# Crystals that contain gallium: selection by formation energy

Which of 12 crystals that contain gallium has a formation energy of 0.265 eV/atom, within 0.050 eV/atom? To answer this, the formation energy is calculated for one candidate at a time with r2SCAN in VASP.

The mean atomic mass is already known for every candidate and is listed below.

| candidate | structure | mean atomic mass (u) |
|---|---|---|
| Ga4BiSbAsP | Cm | 89.44 |
| Ba3Ga2O6 | I4/mmm | 58.86 |
| Li3AlGa2Se3S3 | Cm | 43.36 |
| GaInN2 | R-3m | 53.14 |
| Ga2PN | Pmc2_1 | 46.11 |
| GaRe3 | I4/mmm | 157.09 |
| Al2GaP2N | Imm2 | 33.27 |
| K2GaInS4 | I-4 | 48.87 |
| AlGaInTe3 | C2/m | 99.05 |
| Al2Ga3InSb6 | P3m1 | 92.38 |
| Ga2Ag9Sn | P-3m1 | 102.42 |
| AlGa2In5Te8 | C2 | 110.08 |

For crystals that contain gallium, earlier results indicate that the formation energy is mostly higher where the mean atomic mass is higher. This trend guides the choice.

Calculation begins with AlGa2In5Te8, which gives −0.328 eV/atom. This is too low, so a crystal with a higher mean atomic mass comes next: GaRe3, whose mean atomic mass is 157.09 u. It gives 0.251 eV/atom. In total two runs were needed to find the crystal that was looked for.